Target: an elastic constant C33 of 209 GPa, within 3 GPa. Candidates: 9 crystals of space group I4/mmm that contain germanium. Method: SevenNet-0 in SevenNet 0.13.0, one crystal per run.

From earlier calculations, the formation energy of each candidate is already known:

| candidate | formation energy (eV/atom) |
|---|---|
| ThRu2Ge2 | -0.721 |
| Ge3Te2Se | -0.133 |
| ThPd2Ge2 | -0.822 |
| CoNi2Ge6 | -0.212 |
| WGe2 | -0.018 |
| ThOs2Ge2 | -0.467 |
| ThGeTe | -1.025 |
| MnNi4Ge3 | -0.117 |
| ScNi2Ge2 | -0.616 |

We rely on a trend seen earlier for crystals of space group I4/mmm that contain germanium: where the formation energy is higher, the elastic constant C33 is mostly higher as well. This helps decide which candidate comes next. Run 1: CoNi2Ge6, giving 127 GPa. Too low. We move to a crystal with a higher formation energy, namely WGe2 (-0.018 eV/atom), which gives 303 GPa. A straight line through the last two results suggests a formation energy near -0.122 eV/atom. MnNi4Ge3, at -0.117 eV/atom, is the nearest remaining candidate and yields 211 GPa. That result is within the tolerance, so this crystal is the one sought.